Which of 13 crystals that contain oxygen has a band gap of 4.467 eV, within 0.200 eV? The band gap is calculated with r2SCAN+rVV10 in VASP, one candidate at a time. Prior to these calculations, all structures had been relaxed with LDA.

Candidates and their mean atomic masses, known in advance:

```
candidate  structure  mean atomic mass (u)
NbVO4         Pmn2_1                    35
LiInO         P4/mmm                    46
Zn4SeO7        F-43m                    38
WTeSe3O3        Cmm2                    75
NaLiNb2O6         R3                    31
WO2           rutile                    72
TaNbV2O8          Pm                    42
Si2N2O        Cmc2_1                    20
Si2GeO6         C222                    25
KNO3            Pnma                    20
Sc2AlBiO6         R3                    42
GeO2          I4/mmm                    35
RbLiO       P6_3/mmc                    36
```

Previous results show that, for crystals that contain oxygen, the mean atomic masses and band gaps mostly move in opposite directions: a higher mean atomic mass goes with a smaller band gap. The choice was made accordingly.

1. Si2GeO6 is calculated first: 5.335 eV.
2. Since the result is too high, NbVO4 follows, its mean atomic mass being higher at 35 u. It gives 0.000 eV.
3. The target corresponds, by a straight line through the two latest results, to a mean atomic mass of about 27 u. NaLiNb2O6 is closest at 31 u. It gives 4.443 eV.

This matches the target within the tolerance, and the search ends with this crystal.